In this part we want to find which of 11 crystals that contain titanium has a minimum direct gap of 1.94 eV, within 0.05 eV. The minimum direct gap is calculated for one candidate at a time with GLLB-SC in GPAW. All crystal structures come from an earlier relaxation with PBE+D3(BJ). We already have the mean atomic mass for all candidates. It is given in the following table.

```
candidate	structure	mean atomic mass (u)
TiSnS4	P-3m1	49.1
Ti2CO2	I-4m2	27.9
Hf2TiS6	C2/m	66.4
TiSn4S10	P-3m1	56.2
Hf2TiSe3S3	P3m1	82.0
MgTiO3	P4mm	24.0
HfTiS4	P2/m	59.1
Zr2TiSe3S3	R3	62.6
TiS3	P2_1/m	36.0
TiSnS4	P3m1	49.1
TiSnSe2S2	P3m1	64.8
```

For crystals that contain titanium, a higher mean atomic mass usually goes along with a smaller minimum direct gap, based on earlier results. This helped us choose the next candidate.

1. First we calculated TiS3: 0.82 eV.
2. This is lower than we want, so we went to MgTiO3, whose mean atomic mass of 24.0 u is lower. We get 5.45 eV.
3. Drawing a straight line through the two latest results, we expect the target near a mean atomic mass of 33.1 u. The closest remaining candidate is Ti2CO2 at 27.9 u, which gives 1.94 eV.

So this is the crystal we were looking for.